# Selecting from crystals of space group Immm that contain nitrogen by Debye temperature

This example searches 12 crystals of space group Immm that contain nitrogen for a Debye temperature of 842.7 K, within 10.0 K. Using UPET 0.3.1 with PET-OMat-S, we calculate the candidates one by one. Each candidate's mean nearest-neighbour distance has been calculated before, and the values are summarised below.

```
candidate  mean nearest-neighbour distance (Å)
NbCr4N5                                  2.053
Hf3CN2                                   2.276
ZrHf4N5                                  2.256
Zr2Ti2VN5                                2.164
Zr3CN2                                   2.308
Zr3Ti4N7                                 2.160
Hf3C2N                                   2.297
Ti3CN2                                   2.131
Zr2HfN3                                  2.267
Zr3Hf2N5                                 2.262
Sc2ZrN3                                  2.266
Al4InN5                                  2.032
```

In earlier results for crystals of space group Immm that contain nitrogen, the mean nearest-neighbour distance and the Debye temperature have mostly moved in opposite directions, so that a larger mean nearest-neighbour distance usually means a lower Debye temperature. We follow this pattern when choosing the next candidate.

1. The search starts with Sc2ZrN3, which gives 782.2 K.
2. That is too low, so the next candidate should have a smaller mean nearest-neighbour distance: ZrHf4N5, at 2.256 Å. It gives 480.3 K.
3. The result for ZrHf4N5 moved away from the target, against the rule of thumb. So the mean nearest-neighbour distance is not all that counts. The search continues. As the value falls short of the target, a crystal with a smaller mean nearest-neighbour distance is chosen next. This is Al4InN5, at 2.032 Å, and the result is 840.0 K.

That is close enough to 842.7 K, and the search ends with this crystal.